Finding the biaxial strain in the (010) plane that gives ZrTi2VN4 (P2/m) a chosen strain normal to the plane

The aim here is a strain normal to the plane of -1.30 % for ZrTi2VN4 (P2/m), to within 0.10 %, by adjusting the biaxial strain in the (010) plane. Each trial is a calculation with PBEsol in VASP. The calculations can only be carried out at a fixed set of settings, namely -2, -1, +1 and +2 %.

Starting at -1 %, the calculation returns 0.68 %. With the current result too high, physics offers a clear hint: a crystal that is stretched in a plane usually gets thinner across it. Following that hint, the search moves to +1 %, which gives -0.64 %. A linear estimate from the last two runs puts the target near +2.0 %. The nearest setting we can use is +2 %, and it yields -1.24 %. With this, the target of -1.30 % is met within the tolerance, and no further runs are needed.

Here are the same runs again, set out in a table in the sequence in which they were done.

\begin{tabular}{lr}
\hline
strain (\%) & normal strain (\%) \\
\hline
-1 & 0.68 \\
1 & -0.64 \\
2 & -1.24 \\
\hline
\end{tabular}